Which share of In replaced by Sc gives the wanted density for InN (zinc blende)

The task is to find the share of In replaced by Sc at which the density of InN (zinc blende) reaches 3.2 g/cm³, within 0.2 g/cm³. Calculations with SevenNet-0 in SevenNet 0.13.0 answer it. The search is limited to 0, 25, 50, 75 and 100 %. Runs cannot be made at any other setting.

A first calculation at 50 % gives 5.1 g/cm³. Too high so far. To find the direction, the next run is at 75 %. The result is 4.3 g/cm³. The value moved toward the target but stopped short. So the next run goes further, to 100 %. The result is 3.3 g/cm³. This lies within the tolerance. The search took three runs.